A search was made among 9 films that contain oxygen for an ionisation energy of 4.42 eV, within 0.10 eV, with each candidate calculated in turn using PBEsol in GPAW.

Previously calculated values of the mean nearest-neighbour distance for the candidates were as follows.

```
candidate       crystal structure                    film  mean nearest-neighbour distance (Å)
MgO(110)                        –  7 Å, Mg at the surface                                 2.04
SnSiO4(010)                  Cmmm                   6.4 Å                                 1.85
MgGeO3(0001)                  R-3                   4.6 Å                                 1.90
LaCuO2(11-20)                R-3m                   5.7 Å                                 1.92
Na2ZnSnO4(010)               C2/m                   7.9 Å                                 2.08
ZrO2(100)                  Pca2_1                   5.3 Å                                 2.00
SiO2(001)                  rutile                   9.4 Å                                 1.73
Ta2O5(001)                   C2/c                   8.0 Å                                 1.85
Sr2TiO4(001)               I4/mmm                  12.5 Å                                 2.12
```

The choice of candidates was guided by earlier results for films that contain oxygen, in which the ionisation energy was mostly lower where the mean nearest-neighbour distance was larger. The first candidate was SiO2(001), whose ionisation energy came out as 6.71 eV. To lower the result, a candidate with a larger mean nearest-neighbour distance was selected, namely MgGeO3(0001) (1.90 Å). It gave 5.06 eV. A straight line through the last two results put the target at a mean nearest-neighbour distance of about 1.97 Å. Of the candidates left, ZrO2(100) came nearest, at 2.00 Å, and it gave 7.37 eV. Contrary to the rule of thumb, the calculation for ZrO2(100) led away from the target. The mean nearest-neighbour distance was therefore not a complete guide. Being too high, the result led to the choice of Na2ZnSnO4(010), a crystal with a larger mean nearest-neighbour distance of 2.08 Å, which yielded 4.47 eV. The value agreed with the target of 4.42 eV, so this crystal was taken as the one sought.